## Exercise: searching crystals of space group Pmm2 for a wanted formation energy

Which crystal has a formation energy of −0.317 eV/atom, within 0.070 eV/atom? There are 11 crystals of space group Pmm2 to choose from. We calculate the formation energy for one at a time, with PBEsol in VASP 6.6.1.

Earlier calculations give the mean nearest-neighbour distance of each candidate. They are listed below.

| candidate | mean nearest-neighbour distance (Å) |
|---|---|
| DyZrHf2 | 3.1374 |
| In4SbAs3 | 2.6605 |
| AlGaB2Sb4 | 2.4843 |
| Co6NiPt | 2.4363 |
| NaLiTa2O6 | 2.0060 |
| HgPbTeSe | 2.7874 |
| CrMoO6 | 1.7206 |
| YGaTe2H2 | 2.3026 |
| Ga5InAs6 | 2.4653 |
| AlPt2Mo | 2.6867 |
| Al3GaSbAs3 | 2.4944 |

To choose, we look at earlier results for crystals of space group Pmm2. There, a higher formation energy mostly goes with a larger mean nearest-neighbour distance.

1. The first candidate is DyZrHf2. Its formation energy comes out as 0.071 eV/atom.
2. The value exceeds the target. Next is HgPbTeSe, with a smaller mean nearest-neighbour distance, namely 2.7874 Å. The calculation gives −0.139 eV/atom.
3. A straight line through the last two results puts the target at a mean nearest-neighbour distance of about 2.4907 Å. Of the crystals left, Al3GaSbAs3 comes nearest, with 2.4944 Å. It gives −0.296 eV/atom.

So this is the crystal we wanted. The search took three runs.